## Finding the pressure at which NaLiNb2O6 (R3) reaches a given electronic permittivity

Consider NaLiNb2O6 (R3). Calculations with PBEsol in VASP are used to find the pressure at which its electronic permittivity equals 5.425, to within 0.008. Only the settings 0, 1.5, 3, 4.5 and 6 GPa are open to calculation, so the search proceeds over this list alone.

A first calculation at 0 GPa yields 5.366. The value from the first run, made at an extreme setting, is too low. Because no setting lies further out on that side, the search must turn toward the others, and the next run, with 3 GPa, gives 5.449. A straight line through the last two runs reaches the target at about 2.1 GPa. The nearest available setting is 1.5 GPa, and it gives 5.411. The settings 1.5 GPa and 3 GPa are neighbours among those available, and the target of 5.425 lies between their results, yet neither result falls within the tolerance. The closer of the two is 1.5 GPa, with 5.411. A straight line drawn between the two results would reach the target at about 2.1 GPa.

The table below lists all the runs described above, in the order in which they were made.

```
pressure (GPa)	electronic relative permittivity
0	5.366
3	5.449
1.5	5.411
```